To find which of 11 crystals of space group C2/m has a formation energy of −1.6318 eV/atom within 0.0600 eV/atom, I calculated the formation energy for one candidate at a time with PBE in the unnamed plane-wave code.

Previous calculations have already provided the mean nearest-neighbour distance of all candidates, as shown here:

```
candidate     mean nearest-neighbour distance (Å)
CoNi2Ru                                      2.53
Zr3CN2                                       2.30
Hg2PdPt                                      2.82
Cr3Se4                                       2.55
Hf3Ti2N5                                     2.18
Hf5P5O2                                      2.36
ZnGeO3                                       1.87
Ge3Bi2Te3Se3                                 2.87
InAgO                                        2.18
Y2ScAl3N6                                    2.15
ZrHfCN                                       2.30
```

What helps in picking candidates is that, for crystals of space group C2/m, earlier results mostly pair a larger mean nearest-neighbour distance with a higher formation energy.

First up is Hf5P5O2, with a formation energy of −1.5223 eV/atom. That is too high, so the next candidate should have a smaller mean nearest-neighbour distance: ZrHfCN, with 2.30 Å. It gives −1.3817 eV/atom. That goes against the rule of thumb: ZrHfCN is further from the target, so the mean nearest-neighbour distance alone doesn't decide it. We are above the target, so I chose Hf3Ti2N5, which has a smaller mean nearest-neighbour distance (2.18 Å). The calculation gives −1.6623 eV/atom. So this crystal is the one, found after three runs.